For GaAs (zinc blende), we look for the pressure at which the volume per atom comes to 21.6 Å³, allowing a deviation of 0.1 Å³. Each run uses PBE+D3 in CP2K. Calculations are available only at the following settings: 0, 1.5, 3 and 6 GPa.

We begin at 3 GPa and obtain 22.4 Å³. Physics tells us that pressure lowers the volume per atom. With the current value too high, the search moves to 6 GPa, which gives 21.6 Å³. This is within the tolerance, so the search ends.